Matching a target band gap within crystals that contain phosphorus

The aim is to find which of 16 crystals that contain phosphorus has a band gap of 2.73 eV within 0.10 eV. Calculations with HSE06 in VASP treat the candidates one after the other. The crystal structures come from a prior relaxation with PBE. The following table gives the known mean atomic mass of each candidate.

```
candidate      structure  mean atomic mass (u)
Al2AsP                C2                 39.96
AlP             wurtzite                 28.98
ScAlP2              P3m1                 33.47
NbP              WC type                 61.94
K4BeAsP              R3m                 38.76
B6As2PN3            P31m                 23.97
LiFePO4              I-4                 22.54
InBPN                R3m                 42.65
Al6AsP5             P3m1                 32.64
Al4GaIn3As2P6         Cm                 53.61
Al12SbAs9P2           Pm                 49.24
MgSiP2            Pna2_1                 28.58
GaInSbP            I-4m2                 84.32
Al2InAs2P           Imm2                 58.27
Li2Zn2AsP          P-4m2                 41.76
BaCd2AsP            P4mm                 93.61
```

The choice of candidates follows a trend seen in earlier results for crystals that contain phosphorus. In these, a higher mean atomic mass usually comes with a smaller band gap. LiFePO4 comes first, with a calculated band gap of 3.71 eV. This is too high, so we turn to a crystal with a higher mean atomic mass: InBPN, with a mean atomic mass of 42.65 u, gives 0.83 eV. A linear estimate from the last two results places the target near a mean atomic mass of 29.38 u. The nearest remaining candidate, AlP with 28.98 u, yields 2.69 eV. The crystal thus meets the target of 2.73 eV, and no further candidate is needed.